# Search among crystals of three elements for a target maximum zone-centre phonon frequency without LO shift

The task is to find, among 13 crystals of three elements, one with a maximum zone-centre phonon frequency without LO shift of 719.0 cm⁻¹ within 20.0 cm⁻¹. The maximum zone-centre phonon frequency without LO shift is calculated with PBE in CP2K, candidate by candidate.

The mean nearest-neighbour distance of each candidate is known from earlier calculations:

```
candidate,structure,mean nearest-neighbour distance (Å)
CeRu2Si2,I4/mmm,2.5602
TaNbC2,P4/mmm,2.2391
Li2AuSn,F-43m,2.8400
TiMoN2,Imm2,2.1630
TiCrC2,R-3m,2.0758
TaVC2,P4/mmm,2.1673
NbPtSi,half-Heusler,2.6058
Zr2Pb3S7,I4/mmm,2.6337
SiGePb2,C2/m,2.6417
TaSbO4,Cmmm,2.0379
BaPbO2,P4/mmm,2.7191
HfSiC2,P-4m2,1.9978
Hf2CN,R-3m,2.2864
```

Among crystals of three elements, a larger mean nearest-neighbour distance has mostly gone with a lower maximum zone-centre phonon frequency without LO shift in earlier results, and the choice follows this.

We start with CeRu2Si2. Its maximum zone-centre phonon frequency without LO shift comes out as 385.2 cm⁻¹. Too low. We move to a smaller mean nearest-neighbour distance and take HfSiC2 (1.9978 Å), which gives 747.5 cm⁻¹. Linear estimate from the last two results: mean nearest-neighbour distance about 2.0420 Å. Nearest remaining: TaSbO4, with 2.0379 Å, giving 714.2 cm⁻¹. This is the crystal that was looked for, and the search ends.